Among 10 crystals that contain chlorine, which one has a maximum zone-centre phonon frequency without LO shift of 239 cm⁻¹ to within 20 cm⁻¹? I find out by calculating candidates one by one with PET-OMat-S, in UPET 0.3.1.

The mean nearest-neighbour distance of each candidate is known from earlier calculations and is listed below.

```
candidate    structure  mean nearest-neighbour distance (Å)
LiAuCl2           P3m1                               2.3833
Cs2Rb2PCl         R-3m                               3.4758
K2MoBr3Cl3         R3m                               2.7184
Co2NCl            P3m1                               1.9370
Na3CrCl6         P-31c                               2.5047
AuCl          P6_3/mmc                               2.4698
VWCl2F6          Fm-3m                               2.1891
Hg2AsCl            R3m                               2.6672
Sr2NCl            R-3m                               2.7630
GaCuAsCl    I2_12_12_1                               2.4068
```

The choice is guided by a trend seen earlier for crystals that contain chlorine. Where the mean nearest-neighbour distance is larger, the maximum zone-centre phonon frequency without LO shift is mostly lower. The first candidate is LiAuCl2, and its maximum zone-centre phonon frequency without LO shift comes out as 334 cm⁻¹. That is too high, so I turn to a crystal with a larger mean nearest-neighbour distance: Hg2AsCl, whose mean nearest-neighbour distance is 2.6672 Å. It gives 187 cm⁻¹. The linear estimate through the last two points is a mean nearest-neighbour distance of 2.5668 Å. The nearest candidate still open is Na3CrCl6, with 2.5047 Å. The result is 332 cm⁻¹. The search ends without a match. From the results so far and the rule that guided the search, the wanted crystal should have a mean nearest-neighbour distance between 2.5047 Å and 2.6672 Å, but none of the untried candidates falls in that range. The closest result was that of Hg2AsCl, at 187 cm⁻¹.